At which biaxial strain in the (110) plane does the in-plane stress of Na2Se (antifluorite) come to -0.6 GPa, within 0.1 GPa? We answer this with LDA calculations in SIESTA 5.4.2. The workflow supports runs at -2, -1, +1 and +2 % and at no other settings.

We start at -2 %, which gives -1.2 GPa. The value so far is too low. Since more stretching needs more tensile stress, the next setting to try is -1 %, which gave -0.6 GPa. That is inside the tolerance for a target of -0.6 GPa, so we stop after two runs.